This section searches 13 antimony-doped crystals for a crystal with a substitution energy of 2.566 eV, to within 0.100 eV. Each candidate in turn is calculated in MACE 0.3.16 with MACE-MPA-0.

Each candidate has a change in volume per atom known from earlier calculations. These values appear in the following table.

```
candidate    crystal structure                                                             defect  change in volume (%)
Si7Ge5N16                   P1                                         Sb-doped, cell of 28 atoms                 2.728
MnBi2Se4                  C2/m                                         Sb-doped, cell of 28 atoms                 0.026
Ge7Sn                     P3m1                                         Sb-doped, cell of 32 atoms                 1.457
SiC                         Cm                                         Sb-doped, cell of 32 atoms                 2.607
CaMg2Bi2                 P-3m1                                         Sb-doped, cell of 30 atoms                -0.457
Si3GeO8                   Immm                                         Sb-doped, cell of 48 atoms                 2.587
Ge15Sn                    P3m1                                         Sb-doped, cell of 48 atoms                 0.936
ZrTiSi4                   Amm2                                         Sb-doped, cell of 30 atoms                 2.070
Si2GeSn                  P-4m2  Sb-doped, +2% biaxial strain in the (001) plane, cell of 32 atoms                -0.097
Cd5Hg2Te6Se               Imm2                                         Sb-doped, cell of 28 atoms                -0.152
Cd4Te3Se                  Pmm2                                         Sb-doped, cell of 32 atoms                 1.275
KMgF3         cubic perovskite                                         Sb-doped, cell of 40 atoms                 6.488
CdHg3Te2Se2               Cmm2                                         Sb-doped, cell of 32 atoms                -0.218
```

Previous results for antimony-doped crystals indicate that a larger change in volume per atom mostly comes with a higher substitution energy. Candidates are chosen with this in mind. We begin with Sb-doped Si2GeSn, which gives 0.190 eV. Being too low, the value points to a larger change in volume per atom. Accordingly, Sb-doped Si3GeO8 (2.587 %) is calculated next, giving 2.374 eV. Drawing a straight line through the last two points, one expects the target at a change in volume per atom of roughly 2.823 %. The nearest remaining crystal is Sb-doped Si7Ge5N16, with 2.728 %, which yields 2.648 eV. With this result inside the tolerance, the search among the crystals stops here.